Controlling the lattice parameter b of TiNiGe (Pnma) with the share of Ge replaced by Si

Runs with PBE in VASP were used to locate the share of Ge replaced by Si at which the lattice parameter b of TiNiGe (Pnma) equals 3.71 Å to within 0.01 Å. Only 0, 25, 50, 75 and 100 % are available as settings for the runs.

At 75 %, the first calculation gives 3.68 Å. Too low, and one result says nothing about the direction. The next run, at 25 %, gives 3.73 Å. From the last two runs, a linear estimate lands at about 45 %. At 50 %, the closest setting available, the result is 3.71 Å. That meets the target within the tolerance, and the search ends there.